Calculations with PET-OMat-S in UPET were used to find the strain along [100] under uniaxial stress that brings the volume per atom of KTlO (C2/m) to 25.064 Å³ within 0.020 Å³. Calculations are available only at -0.8, 0, +0.8 and +1.6 %.

The first run, at 0 %, gives 24.923 Å³. Because stretching a crystal usually gives it more volume and the present value is too low, setting +0.8 % was taken next. It gave 25.061 Å³. The result agrees with the target of 25.064 Å³ within the tolerance, so no further runs were made.